Calculations with PBE in VASP are used to find out at which pressure the lattice parameter c of MgZn5Sb4 (P-42m) equals 6.38 Å, within 0.01 Å. Only the following settings are available for runs: 0, 1.5, 3 and 4.5 GPa.

We begin at 0 GPa and obtain 6.53 Å.

At this stage the value is too high. Physics helps with the next step: pressure usually shortens the lattice parameters. We therefore choose 1.5 GPa, which gives 6.47 Å.

The last step went the right way but not far enough, so we go further, to 3 GPa. This gives 6.42 Å.

The linear estimate from the last two runs is about 4.2 GPa. The nearest setting we can use is 4.5 GPa, and it yields 6.38 Å.

This meets the target: at 4.5 GPa the value is 6.38 Å, after four runs.

It helps to see all the runs together. The table gives them in the order in which they were done.

<table>
<tr><th>pressure (GPa)</th><th>c (Å)</th></tr>
<tr><td>0</td><td>6.53</td></tr>
<tr><td>1.5</td><td>6.47</td></tr>
<tr><td>3</td><td>6.42</td></tr>
<tr><td>4.5</td><td>6.38</td></tr>
</table>